**A target density among crystals of space group R-3m**

Among 15 crystals of space group R-3m, one with a density of 12.06 g/cm³ is sought, within 0.30 g/cm³. The candidates are calculated one by one with LDA in GPAW.

For every candidate, the mean atomic mass is already available. The list follows.

| candidate | mean atomic mass (u) |
|---|---|
| NaTaN2 | 58 |
| KScTe2 | 85 |
| CdSnSe2 | 97 |
| InTlS2 | 96 |
| LiBiSe2 | 93 |
| ZnPd | 86 |
| CsLuS2 | 93 |
| PbSnS2 | 98 |
| Li4IN | 28 |
| Ge2SeS | 64 |
| SnC | 65 |
| SnS2 | 61 |
| Ca2AsI | 70 |
| TlPb | 206 |
| RbScSe2 | 72 |

Candidates are chosen with one trend in mind. In earlier results for crystals of space group R-3m, those with a higher mean atomic mass mostly show a higher density. Candidate one is NaTaN2. Its calculated density is 8.43 g/cm³. The value is too low. The next crystal, PbSnS2, has a higher mean atomic mass of 98 u. The result is 6.78 g/cm³. The result for PbSnS2 moved away from the target, against the rule of thumb. So the mean atomic mass is not all that counts. The search goes on. Since the result was below the target, I moved to a higher mean atomic mass and tried TlPb (206 u), which gave 12.26 g/cm³. The result is within the tolerance of the target. This crystal is the answer, found after three runs.